From a set of 10 crystals of space group R3m, a crystal with a maximum zone-centre phonon frequency without LO shift of 762.0 cm⁻¹, within 20.0 cm⁻¹, is to be found. For this, PET-OMAD-S calculations in UPET are carried out on one candidate after another.

The following table gives, for each candidate, the mean nearest-neighbour distance taken from earlier calculations.

| candidate | mean nearest-neighbour distance (Å) |
|---|---|
| BeHg3SeS3 | 2.368 |
| TaNbVC2 | 2.127 |
| In2PN | 2.267 |
| MgCd3Te2S2 | 2.595 |
| Ga2In5As7 | 2.563 |
| TiZnSb2 | 2.638 |
| Al3In2As3P2 | 2.459 |
| LiAlS2 | 2.229 |
| B5SbAsP3 | 1.997 |
| ZnHgAsBr | 2.526 |

Among crystals of space group R3m, earlier results indicate that a larger mean nearest-neighbour distance mostly goes with a lower maximum zone-centre phonon frequency without LO shift. The search uses this as a guide.

The first calculation concerns BeHg3SeS3. Its maximum zone-centre phonon frequency without LO shift comes out at 597.5 cm⁻¹. To bring the result up, a candidate with a smaller mean nearest-neighbour distance is needed. The next calculation is for LiAlS2, with a mean nearest-neighbour distance of 2.229 Å, and gives 560.0 cm⁻¹. Contrary to the rule of thumb, the calculation for LiAlS2 moved the result away from the target. The mean nearest-neighbour distance is thus not all that matters, and further candidates are examined. Because the result lies below the target, the choice falls on a crystal with a smaller mean nearest-neighbour distance, namely B5SbAsP3 (1.997 Å). The calculated value is 774.1 cm⁻¹. The target is met by B5SbAsP3, with 774.1 cm⁻¹, after three runs.